The aim is the biaxial strain in the (111) plane at which AlN (rock salt) has an in-plane stress of -12.89 GPa (tolerance 1.00 GPa). Runs were done with MEAM in LAMMPS. There are no runs outside -1.6, -0.8, +0.8 and +1.6 %, so intermediate settings cannot be checked.

Starting at -0.8 % gives -5.94 GPa.

Current result: too high. More stretching needs more tensile stress, so the correction points one way, and -1.6 % is the next run. It gives -12.52 GPa. This meets the target within the tolerance. Total: two runs.